## Finding a crystal with a chosen ionisation energy among films that contain magnesium

The question in this section is which of 9 films that contain magnesium has an ionisation energy of 5.696 eV, to within 0.070 eV. The ionisation energy was calculated one candidate at a time with HSE06 in VASP 6.6.1. The crystal structures had already been relaxed with PBEsol before these calculations were done.

The table below lists the band gap of each candidate, taken from earlier calculations.

```json
[
  {"candidate": "MgCdSe2(11-20)", "crystal structure": "R3m", "film": "6.4 Å", "band gap (eV)": 2.951},
  {"candidate": "MgO(10-10)", "crystal structure": "wurtzite", "film": "11.4 Å", "band gap (eV)": 4.350},
  {"candidate": "Mg3ClF5(110)", "crystal structure": "–", "film": "10 Å, Cl at the surface", "band gap (eV)": 4.212},
  {"candidate": "Mg4ZnO5(100)", "crystal structure": "–", "film": "9 Å, Mg at the surface", "band gap (eV)": 1.212},
  {"candidate": "MgGeO3(100)", "crystal structure": "C2/m", "film": "12.4 Å", "band gap (eV)": 4.746},
  {"candidate": "MgZnSe2(10-10)", "crystal structure": "P6_3mc", "film": "7.1 Å", "band gap (eV)": 2.621},
  {"candidate": "CaMgTe2(110)", "crystal structure": "–", "film": "9 Å, Mg at the surface", "band gap (eV)": 1.622},
  {"candidate": "MgHg2Te2S(100)", "crystal structure": "Imm2", "film": "4.5 Å", "band gap (eV)": 1.842},
  {"candidate": "MgTe(11-20)", "crystal structure": "wurtzite", "film": "16.0 Å", "band gap (eV)": 3.407}
]
```

Earlier results for films that contain magnesium show that those with a larger band gap mostly have a higher ionisation energy, and this was used to guide the choice of candidates.

The first candidate is MgO(10-10), and its ionisation energy comes out as 6.537 eV. As this is too high, a crystal with a smaller band gap was needed, and MgTe(11-20), at 3.407 eV, gives 6.428 eV. The value is above the target, so the next candidate has a smaller band gap. This is MgZnSe2(10-10) (2.621 eV), which gives 6.494 eV. The result for MgZnSe2(10-10) moved away from the target, against the rule of thumb, so the band gap is clearly not all that matters. The search continues below. Since the result is too high, I moved to MgHg2Te2S(100), whose band gap is smaller at 1.842 eV, and this gives 5.718 eV. This is close enough to 5.696 eV to meet the tolerance, so this crystal is the one that was wanted.